This brief looks for the shear strain between [110] and [001] at which AlP (zinc blende) has a minimum direct gap of 2.98 eV, to within 0.01 eV. The calculations use PW91 and are run with Quantum ESPRESSO. For reference, the available settings are 0, +0.75, +1.5 and +2.25 %, and no others.

We begin at 0 %, which gives 3.05 eV.

A value above the target at the outermost setting leaves settings on one side only. The next, +1.5 %, yields 2.98 eV. This lies within the tolerance, so the search ends after two runs.